At which biaxial strain in the (100) plane does the mean nearest-neighbour distance of CdCu2SiTe4 (I-42m) reach 2.5642 Å, within 0.0010 Å? I answer this with HSE06 calculations in VASP. Calculations can be run at -4.5, -3, -1.5 and 0 %, but not at values in between or beyond these.

My first run is at 0 % and gives 2.5933 Å. At this point the result was too high. It is known that stretching a crystal usually moves its atoms apart, so the next run used -3 % and gave 2.5719 Å. A linear estimate from the last two runs puts the target near -4.1 %, so I run at -4.5 %, the closest setting available. It gives 2.5641 Å. The search is complete after three runs, as the result falls within the tolerance.